Which of 15 crystals that contain titanium has a volume per atom of 25.9 Å³, within 0.7 Å³? The volume per atom is calculated for one candidate at a time with rVV10 in the unnamed code.

Known values of mean atomic mass for the candidates:

| candidate | mean atomic mass (u) |
|---|---|
| TiMo3S8 (P-6m2) | 49.3 |
| Ti2MoSe2S4 (P3m1) | 53.1 |
| Ti2MoSe6 (C2/m) | 73.9 |
| Sr2TiRuO6 (P4/mmm) | 42.0 |
| TiSn3Se3S5 (P3m1) | 66.8 |
| TiTeS (P-6m2) | 69.2 |
| ZrTi3Se4S4 (Cm) | 56.6 |
| TiPdS4 (P2/m) | 47.1 |
| TiNbN2 (P4/mmm) | 42.2 |
| TiSnPb2S6 (Pmm2) | 77.3 |
| TiPBr (P-6m2) | 52.9 |
| TiZnTe4 (P2/m) | 103.9 |
| TiHgSnTe4 (R3m) | 125.4 |
| TiCrBr2O2 (Pmm2) | 48.6 |
| TiAl2GaSb2As2 (P-4m2) | 70.6 |

Among crystals that contain titanium, those with a higher mean atomic mass mostly have a larger volume per atom. The search uses this as a guide.

1. The first candidate is TiTeS. Its volume per atom comes out at 23.4 Å³.
2. The result is below the target. The next candidate should have a higher mean atomic mass. TiSnPb2S6, at 77.3 u, gives 26.2 Å³.

That is close enough to 25.9 Å³. This crystal is the one looked for.